Finding a crystal with a set ionisation energy among films with (11-20) faces

Which of 12 films with (11-20) faces reaches an ionisation energy of 4.61 eV? A deviation of up to 0.08 eV is accepted. The candidates are calculated one after the other, using PBEsol in VASP. Input data: the band gap of each candidate, from earlier calculations.

| candidate | crystal structure | film | band gap (eV) |
|---|---|---|---|
| TlBiTe2(11-20) | R-3m | 4.5 Å | 0.95 |
| AlIn4As2P3(11-20) | R3m | 4.2 Å | 1.72 |
| BeO(11-20) | wurtzite | 5.4 Å | 5.90 |
| Ge3Sn(11-20) | P3m1 | 6.2 Å, H-capped | 1.72 |
| InCuO2(11-20) | R-3m | 9.9 Å | 0.29 |
| ScGaO3(11-20) | R3c | 5.2 Å | 2.92 |
| Ag2BrCl(11-20) | R-3m | 7.9 Å | 0.97 |
| Tl3AsSe3(11-20) | R3m | 9.8 Å | 1.04 |
| AlBiO3(11-20) | R-3 | 7.6 Å | 2.58 |
| Hg2TeSe(11-20) | P3m1 | 11.2 Å | 0.49 |
| LaYO3(11-20) | P-3m1 | 7.6 Å | 2.78 |
| AlGa4P2N3(11-20) | R3m | 3.4 Å | 2.33 |

Earlier results for films with (11-20) faces show a trend. Those with a larger band gap mostly have a higher ionisation energy. This guides the choice of candidates.

ScGaO3(11-20) is calculated first. It gives 6.60 eV.

Since the value is too high, InCuO2(11-20) follows. Its band gap of 0.29 eV is smaller. The calculation gives 4.63 eV.

The condition is fulfilled by this crystal. No further candidates are examined.